## On the dependence of the lattice parameter a of GaN (wurtzite) on share of N replaced by As

For GaN (wurtzite), we seek the share of N replaced by As that brings the lattice parameter a to 3.572 Å, allowing a deviation of 0.040 Å. The values come from unnamed-code calculations with HSE06. Calculations are available at 0, 33.3, 50, 83.3 and 100 % and at no other settings.

The search opens with a run at 83.3 %, which gives 3.862 Å. Too high as it stands, the result leaves open which direction to take, so a second calculation follows at 100 %. It yields 4.007 Å. A linear estimate from the last two results puts the target near 50 %. The closest setting that can be used is 50 %, where the result is 3.579 Å. With this result inside the tolerance, the search stops here, having taken three runs.